A search over crystals that contain silicon for a target minimum direct gap

The search runs over 10 crystals that contain silicon. The target minimum direct gap is 1.272 eV, within 0.200 eV. One candidate at a time gets a PBEsol+D3(BJ) calculation in Quantum ESPRESSO. The atoms were not relaxed in these runs. That step had been done before, with PBE.

One thing is known in advance: the mean atomic mass. This table gives it for each candidate.

| candidate | structure | mean atomic mass (u) |
|---|---|---|
| SiO2 | P6_222 | 20.03 |
| SiC | zinc blende | 20.05 |
| SiO2 | P3_221 | 20.03 |
| SiPbC2 | P3m1 | 64.83 |
| SiO2 | P3_121 | 20.03 |
| Si3GeO8 | Cmmm | 23.74 |
| Si3N4 | P6_3/m | 20.04 |
| SiSnC2 | P3m1 | 42.70 |
| SiO2 | P4_12_12 | 20.03 |
| SiO2 | rutile | 20.03 |

Here is a rule of thumb for crystals that contain silicon. When the mean atomic mass is higher, the minimum direct gap is mostly smaller. Earlier results support this, and we use it to choose. The first candidate is Si3GeO8. Its minimum direct gap comes out at 3.542 eV. That is too high. So we want a crystal whose mean atomic mass is higher. We take SiSnC2, with a mean atomic mass of 42.70 u. It gives 1.856 eV. Above target. We go to SiPbC2, with its higher mean atomic mass of 64.83 u, and get 0.234 eV. Start with the rule that guided the search. Combined with our results, it says the mean atomic mass should lie between 42.70 u and 64.83 u. Then compare that with the candidates still untried. There is no overlap. The nearest we came was 1.856 eV, for SiSnC2. So we stop here without finding the crystal we wanted.